# Matching a prescribed lattice parameter a within crystals with the zinc-blende structure

Among 11 crystals with the zinc-blende structure, one with a lattice parameter a of 6.578 Å within 0.090 Å is sought. Candidates are calculated one after another using rVV10 in the unnamed plane-wave code. The mean atomic mass of each candidate is already known and is listed below.

```
candidate  mean atomic mass (u)
MgO                        20.2
GaN                        41.9
AlN                        20.5
BAs                        42.9
BN                         12.4
GeTe                      100.1
BP                         20.9
SnS                        75.4
SiC                        20.0
GeS                        52.3
SnO                        67.4
```

Earlier calculations on crystals with the zinc-blende structure indicate that mean atomic mass and lattice parameter a mostly rise together: a higher mean atomic mass usually accompanies a larger lattice parameter a. The candidates are chosen accordingly.

The search begins with SnO, whose lattice parameter a comes out as 5.494 Å. This is too low, so a crystal with a higher mean atomic mass is taken next: GeTe, whose mean atomic mass is 100.1 u. It gives 6.771 Å. Since the result is too high, SnS is chosen next for its lower mean atomic mass (75.4 u). Its calculation yields 6.522 Å. This crystal is therefore the one sought, and the search ends.